Target for Se (P3_221): a band gap of 0.413 eV, within 0.010 eV. I change the biaxial strain in the (0001) plane and calculate each setting with vdW-DF-cx in SIESTA. The settings open to me are -1, -0.5, 0, +0.5 and +1 %, and nothing else.

Run 1 at 0 %: 0.369 eV.

Too low. With a single point I cannot tell the direction, so I tried +0.5 % as well and got 0.419 eV.

That matches 0.413 eV within tolerance. Done.

Exactly 0.413 eV would come at about +0.440 %, interpolating between runs.